One candidate at a time, the substitution energy of 13 tin-doped crystals that contain sulfur is calculated with PET-OMat-S in UPET until one lies within 0.09 eV of 0.42 eV.

Each candidate's change in volume per atom, known from earlier calculations, appears in the following table.

\begin{tabular}{lrrr}
\hline
candidate & crystal structure & defect & change in volume (\%) \\
\hline
GaInS3 & Cm & Sn-doped, cell of 30 atoms & 1.222 \\
PtS & P4\_2/mmc & Sn-doped, cell of 32 atoms & 2.083 \\
Al2Hg3S6 & R3 & Sn-doped, cell of 33 atoms & 2.359 \\
Ir2SbAsS2 & P2\_1 & Sn-doped, cell of 24 atoms & -0.019 \\
Ga3SbS4 & I4/mmm & Sn-doped, cell of 32 atoms & -0.313 \\
B2TeS2 & I4\_1md & Sn-doped, cell of 30 atoms & 6.721 \\
Ga2Ag2TeS3 & C2 & Sn-doped, cell of 32 atoms & 2.096 \\
MnZnS2 & P3m1 & Sn-doped, cell of 36 atoms & 1.953 \\
Na3AsS4 & I-43m & Sn-doped, cell of 32 atoms & 2.031 \\
NiS2 & Pa-3 & Sn-doped, cell of 24 atoms & 6.979 \\
Zn2GaCuS4 & I-42m & Sn-doped, cell of 32 atoms & 2.233 \\
LiAlS2 & R3m & Sn-doped, cell of 28 atoms & 3.670 \\
SrAlGaS4 & P4/nbm & Sn-doped, cell of 28 atoms & 2.193 \\
\hline
\end{tabular}

The choice draws on earlier results for tin-doped crystals that contain sulfur: those with a larger change in volume per atom mostly show a higher substitution energy. For Sn-doped GaInS3, the first candidate, the substitution energy comes out as 0.83 eV. The value lies above the target, so the search turns to a smaller change in volume per atom and takes Sn-doped Ir2SbAsS2, at -0.019 %. This gives 0.46 eV. After two runs, Sn-doped Ir2SbAsS2 reaches 0.46 eV and so meets the target of 0.42 eV.